From a set of 10 crystals that contain niobium, a crystal with a minimum direct gap of 0.7 eV, within 0.1 eV, is to be found by successive PBE+D3(BJ) calculations with the unnamed code.

Earlier calculations provide the mean nearest-neighbour distance of every candidate, and these values are collected below.

| candidate | structure | mean nearest-neighbour distance (Å) |
|---|---|---|
| ScNbCl8 | P2 | 2.35 |
| NbF5 | I4/m | 1.90 |
| Nb2SeS3Br4 | Cm | 2.43 |
| NbSe2Br2 | C2/m | 2.54 |
| Ba2LaNbO6 | C2/m | 2.18 |
| Ba2ScNbO6 | Fm-3m | 2.20 |
| NaNbCl6 | P2_1/c | 2.41 |
| NbReMoS6 | Cm | 2.40 |
| Ba2NbAlO6 | Fm-3m | 2.15 |
| Nb2Mo2O11 | R-3m | 1.81 |

The choice of candidates is guided by earlier results for crystals that contain niobium, in which those with a larger mean nearest-neighbour distance mostly show a smaller minimum direct gap.

NaNbCl6 is calculated first and gives 2.3 eV. As the result is too high, NbSe2Br2 is calculated next, its mean nearest-neighbour distance of 2.54 Å being larger. It yields 0.7 eV. This crystal is therefore the one sought, and the search was ended after two runs.